Tuning the transverse strain of InBO3 (R-3c) by strain along [1-100] under uniaxial stress

For InBO3 (R-3c), the question is which strain along [1-100] under uniaxial stress gives a transverse strain of −0.3 % within 0.1 %. Each run is an LDA calculation in CP2K 2026.2. The answer is limited to the computed settings, which are -2, -1, +1 and +2 %.

Starting at −2 %, the run gives 0.8 %. The last result is too high. As a crystal that is stretched in one direction usually shrinks across it, the next candidate is −1 %, whose run gives 0.4 %. A linear estimate through the last two points gives about +0.7 %, so the next run is at +1 %. It yields −0.4 %. This is within the tolerance of the target, and the search ends after three runs.